The question is which of 12 crystals that contain bismuth has a formation energy of −1.32 eV/atom, within 0.10 eV/atom. It is answered by calculating the formation energy of the candidates one by one, with PBEsol in the unnamed code.

Earlier calculations have provided the mean nearest-neighbour distance of all candidates. They are collected in the following table.

```
candidate         structure  mean nearest-neighbour distance (Å)
Li2In4Bi2SeS3            C2                                 2.54
In4BiSb3               I4mm                                 3.02
Na3Bi                 Fm-3m                                 3.29
Ga2In2BiP3               Cm                                 2.46
Th2BiIO2               P4mm                                 2.69
In5Bi2P3              I-4m2                                 2.64
Bi2Se3                P-3m1                                 2.89
La2TiBiO6            P4/mmm                                 2.16
YNiBi          half-Heusler                                 2.77
MgBi2O6            P4_2/mnm                                 2.09
Hf4BiAsP2             P-6m2                                 2.62
LaAl2BiO6             I-42m                                 2.02
```

For crystals that contain bismuth, the mean nearest-neighbour distance and the formation energy have mostly risen together in earlier results: a larger mean nearest-neighbour distance went with a higher formation energy. The next candidate is chosen on this basis.

The calculation is first made for In4BiSb3, giving 0.01 eV/atom. The value is too high. The next candidate is therefore Ga2In2BiP3, whose mean nearest-neighbour distance of 2.46 Å is smaller, and −0.13 eV/atom is found for it. The result lies above the target. For this reason MgBi2O6 is taken next, as its mean nearest-neighbour distance is smaller (2.09 Å). A value of −1.31 eV/atom is obtained. This result lies within the tolerance, and the search among the crystals is stopped here after three runs.